Finding the thickness of a film with (110) faces at which InAgSe2 (I-42d) reaches a target electron affinity

The question addressed here is which thickness of a film with (110) faces brings the electron affinity of InAgSe2 (I-42d) to 4.44 eV, to within 0.03 eV, and it is answered by a series of r2SCAN calculations with the unnamed code. Runs are available at 6.6, 8.8, 10.9 and 13.1 Å and at no other setting.

Starting at 6.6 Å, we obtain 4.15 eV.
With the first run placed at the outermost setting and its result below the target, every remaining candidate lies on one side. The next step is 10.9 Å, and it gives 4.56 eV.
Because the runs at 6.6 Å and 10.9 Å fall on either side of the target, the next calculation is placed at 8.8 Å, between them, and yields 4.45 eV.
The result therefore agrees with the target of 4.44 eV within the tolerance, and no further runs are needed.